Which of the crystals that contain indium has the estimated Vickers hardness we need

I looked for one of 11 crystals that contain indium with an estimated Vickers hardness of 4.8 GPa within 0.1 GPa, calculating the candidates one by one with PBEsol in VASP.

The table below gives the formation energy for each candidate, taken from earlier calculations.

| candidate | formation energy (eV/atom) |
|---|---|
| Al2In3SbAs4 (Cm) | −0.227 |
| Ga4InAs5 (I-4) | −0.286 |
| Al2In2SbAsP2 (Pm) | −0.235 |
| In2SbP (P-4m2) | −0.087 |
| AlIn2P3 (P3m1) | −0.304 |
| AlGa2InSb4 (R3m) | −0.087 |
| Al5InAs6 (Pmm2) | −0.388 |
| Al3InP4 (P-43m) | −0.473 |
| AlIn2SbAs2 (I-4m2) | −0.189 |
| Ga2InAs3 (P3m1) | −0.249 |
| In4As3P (R3m) | −0.189 |

Within crystals that contain indium, earlier results point to a lower estimated Vickers hardness for those with a higher formation energy in most cases, so I used that as a guide. For In2SbP, the first candidate, the estimated Vickers hardness came out as 3.7 GPa. Too low, so I moved to a crystal with a lower formation energy, namely Al2In3SbAs4 (−0.227 eV/atom), which gave 4.4 GPa. A linear estimate from the last two points suggests a formation energy of roughly −0.307 eV/atom. The closest remaining candidate is AlIn2P3 at −0.304 eV/atom, which gave 5.4 GPa. Going by a straight line through the last two results, the target should lie at a formation energy near −0.258 eV/atom. I chose Ga2InAs3 (−0.249 eV/atom), the closest of those not yet tried, and got 5.2 GPa. That is too high, so the next candidate had a higher formation energy: Al2In2SbAsP2, at −0.235 eV/atom. It gave 4.8 GPa. So this is the crystal in question, and the search ended after five runs.